Using PBEsol in GPAW, runs at several settings of strain along [11-20] under uniaxial stress are made until the transverse strain of Cu2AuI3 (P3m1) lies within 0.090 % of −0.904 %. Runs can be done only at -2.4, -1.2, +1.2 and +2.4 %.

Run one is made at +1.2 % and gives −0.421 %. So far the result is too high, and a crystal that is stretched in one direction usually shrinks across it. This points to +2.4 % as the next setting. It gives −0.857 %. That result is close enough to the target of −0.904 %, and the search stops after two runs.